## TiW (P2_1/m): finding the biaxial strain in the (001) plane that gives a target mean nearest-neighbour distance

The aim is to find the biaxial strain in the (001) plane at which the mean nearest-neighbour distance of TiW (P2_1/m) reaches 2.6417 Å, within 0.0010 Å. Calculations with LDA in VASP are used to answer this. Runs can be performed at 0, +0.5, +1 and +1.5 %, and at no settings in between.

We start at 0 %, where the calculation yields 2.6709 Å. The opening run sat at one end of the available settings, and the value it produced was too high. The remaining candidates all lie on one side, so +1 % comes next. Its result is 2.6528 Å. According to a straight line through the previous two runs, the target lies at about +1.61 %. At +1.5 %, the setting closest to this, the calculation gives 2.6417 Å. This meets the target of 2.6417 Å within the tolerance, so the search stops after three runs.